Calculations with r2SCAN, performed in VASP, are used to find the pressure that brings the lattice parameter c of Ga5As3N2 (Imm2) to 5.0116 Å within 0.0100 Å. Only the settings 0, 3, 6 and 12 GPa could be sampled in the runs.

Starting at 0 GPa, the calculation yields 5.0761 Å.

Because pressure usually shortens the lattice parameters, and the current value is too high, the search was moved to 3 GPa. There, 5.0182 Å was obtained. With 5.0182 Å at 3 GPa, the target is met. In total, two runs were required.